Problem: at which share of Se replaced by S does the lattice parameter c of Ge2SnTe2Se (P3m1) reach 11.105 Å, to within 0.006 Å? We answer this with PET-MAD-S 1.6 calculations in UPET. Keep in mind that calculations are available only at 0, 25, 50, 75 and 100 %, so the answer has to be one of these settings.

The calculation at 50 % comes out at 11.179 Å. The value is above the target. With only one point we cannot yet tell the direction, so we try 100 %, which gives 11.108 Å. That is within the tolerance, which ends the search after two runs.